For LiVO3 (C2/c), we search for the strain along [001] under uniaxial stress that brings the transverse strain to 0.93 %. A result within 0.10 % counts as a match. The method is PET-MAD-S 1.6, and the program is UPET. Only the following settings are possible for the runs: -3, -1.5, +1.5 and +3 %.

The first result, at +3 %, is −1.07 %.

It is known that a crystal that is stretched in one direction usually shrinks across it. The current value is too low, so the next setting was −1.5 %. This run gave 0.60 %.

A linear estimate from the last two runs gives about −2.4 %. The closest setting we have is −3 %. The run there gives 1.16 %.

Between −3 % and −1.5 % there is no other setting. The target of 0.93 % lies between their results, but neither is within the tolerance. The closest is −3 %, with 1.16 %. A linear estimate gives about −2.4 %.